Here the search is over 12 crystals that contain bromine for a minimum direct gap of 0.9 eV, allowing 0.1 eV. The calculations are done one at a time with PBE+D3(BJ) in ABINIT.

The table below lists the formation energy of each candidate, as known from earlier calculations.

| candidate | structure | formation energy (eV/atom) |
|---|---|---|
| BiSBr | Pnma | -0.74 |
| MgHgBr2Cl2 | Cm | -1.26 |
| MgCdBr2Cl2 | Cm | -1.51 |
| MgBr2 | CdI2 type | -1.74 |
| As2IBrO2 | P4mm | -0.73 |
| HgIBr | P-4m2 | -0.60 |
| Bi2IBrO2 | P4mm | -1.21 |
| K2CaH2Br2 | P4/mmm | -1.26 |
| MgB2Br8 | P-3m1 | -0.76 |
| Sb2IBrO2 | P4mm | -1.08 |
| MgPbBr2Cl2 | Cm | -1.51 |
| Cs2SnBr6 | Fm-3m | -1.52 |

Earlier results for crystals that contain bromine suggest that a higher formation energy usually goes with a smaller minimum direct gap, and we use that to guide the choice.

I started with Sb2IBrO2, whose minimum direct gap comes out as 1.7 eV.

Since the result is too high, I moved to a crystal with a higher formation energy, namely MgB2Br8 (-0.76 eV/atom), which gives 2.1 eV.

Against the trend, MgB2Br8 ends up further from the target. That means the formation energy does not account for everything. Since the result is too high, I moved to a crystal with a higher formation energy, namely As2IBrO2 (-0.73 eV/atom), which gives 1.2 eV.

This is too high. Going to a higher formation energy leads to HgIBr, at -0.60 eV/atom, which gives 0.9 eV.

That is within tolerance, so this crystal is the answer to the search.